At which strain along [010] under uniaxial stress does GeSnO4 (Cmmm) have a minimum direct gap of 0.515 eV? A deviation of up to 0.006 eV is accepted. The search uses WC calculations run in ABINIT 10.8.3. Before these calculations, all structures were relaxed with PBE. Runs are possible only at the following settings: -1.5, -0.75, 0, +0.75 and +1.5 %.

Run 1: 0 %. Result: 0.542 eV.

This is above the target. A second point is needed to see the trend. It is taken at +0.75 % and gives 0.512 eV. This lies within the tolerance. The search ends after two runs.